The question is which of 14 crystals of space group Pm-3m reaches a density of 5.482 g/cm³, within 0.600 g/cm³. We answer it by calculating one candidate after the other with RPBE in VASP 6.6.1. The following table gives the mean atomic mass of all candidates, known before the search begins.

```
candidate  mean atomic mass (u)
Cs                       132.91
Hf                       178.49
As                        74.92
Sr3SnO                    79.51
Nb                        92.91
Te                       127.60
Ge                        72.63
Cu                        63.55
Ti3AlC                    36.52
In                       114.82
Pt                       195.08
Ta                       180.95
K                         39.10
Ir                       192.22
```

A useful guide comes from earlier results for crystals of space group Pm-3m. Those with a higher mean atomic mass mostly have a higher density, so we pick candidates with this in mind.

We begin with Nb, for which the calculation gives 7.489 g/cm³. The value lies above the target. Moving to a lower mean atomic mass, we calculate Ge, whose mean atomic mass is 72.63 u, and get 5.886 g/cm³. The search is finished, since this crystal comes close enough to 5.482 g/cm³. It took two runs.